For WSe2 (single layer), the biaxial strain in its plane is sought that yields a band gap of 1.446 eV, with a tolerance of 0.020 eV. Answers are obtained from PBEsol calculations carried out with ABINIT. Calculations could be carried out only at 0, +1, +2 and +4 %.

The first run, at 0 %, gives 1.663 eV.

A result that is too high at the outermost setting leaves only one direction open. The subsequent run therefore used +2 %, for which the value was 1.436 eV. With this result inside the tolerance, the search is complete after two runs in total.